This entry records a search for the strain along [001] under uniaxial stress at which SrSnO3 (cubic perovskite) has a band gap of 0.94 eV, to within 0.01 eV. All runs use PBEsol in Quantum ESPRESSO 7.5. The structures used here are those obtained from a relaxation with PBE. No settings other than -2, -1, 0, +1 and +2 % could be computed in this series.

Starting at 0 %, the calculation yielded 0.87 eV.

The value falls short of the target, and one run alone does not indicate the direction. A second run at -1 % gave 0.94 eV.

The target is thus met within the tolerance, and the search concludes.